The question here is which of 9 crystals of space group Imm2 has a volume per atom of 25.496 Å³, within 0.600 Å³. The volume per atom was calculated with MACE-MPA-0 in MACE 0.3.16, for one candidate at a time. The table below lists the mean atomic mass of each candidate, which is already known.

| candidate | mean atomic mass (u) |
|---|---|
| SrSn6N8 | 61 |
| HfTiNbN3 | 60 |
| TiTaWC3 | 75 |
| Sr6GeCO2 | 64 |
| Zn5Se2S3 | 58 |
| AlIn2AsN2 | 60 |
| Ga3Sb2N | 78 |
| Ga3BiAsP | 87 |
| V4GeSnC4 | 44 |

For crystals of space group Imm2, earlier results indicate that the volume per atom is mostly larger where the mean atomic mass is higher. The choice of candidates follows this trend.

We started with HfTiNbN3, which gives 10.818 Å³.

The value lies below the target. A crystal with a higher mean atomic mass is therefore next: Ga3BiAsP, whose mean atomic mass is 87 u. It gives 25.427 Å³.

With this result, the crystal is identified after two runs.